The aim is to find which of 12 crystals of space group Pmmm that contain nitrogen has a formation energy of −1.08 eV/atom, within 0.05 eV/atom. The formation energy is calculated for one candidate at a time with PET-OMat-S in UPET 0.3.1. Earlier calculations provide the mean nearest-neighbour distance of each candidate, as listed below.

```
candidate	mean nearest-neighbour distance (Å)
YSc2BN4	2.0949
YSc2AlN4	2.1900
TiCrCN	2.0888
YSc2GaN4	2.2257
Y3Sc4GaN8	2.2836
YSc2InN4	2.3164
ZrNbCN	2.2548
Mn3Ga2Co3N2	2.0282
YAl2N3	2.1542
YGa3N4	2.1666
Sc2GaInN4	2.2115
Li5MoAsPN	2.1784
```

For crystals of space group Pmmm that contain nitrogen, earlier results show that a larger mean nearest-neighbour distance mostly goes with a lower formation energy, and the choice of candidates followed this trend.

The first calculation, for Y3Sc4GaN8, gives −1.57 eV/atom. Because this is too low, we move to a smaller mean nearest-neighbour distance and calculate YSc2AlN4, whose mean nearest-neighbour distance is 2.1900 Å. This gives −1.62 eV/atom. YSc2AlN4 moves the result away from the target instead of closer, so other factors besides the mean nearest-neighbour distance matter. The search goes on. Since the value is too low, the next candidate is TiCrCN, with a smaller mean nearest-neighbour distance of 2.0888 Å. Its result is −0.68 eV/atom. From a straight line through the last two results, the target should lie at a mean nearest-neighbour distance of about 2.1319 Å. YAl2N3, at 2.1542 Å, is the nearest of those left and gives −1.10 eV/atom. This crystal is therefore the one the search was looking for.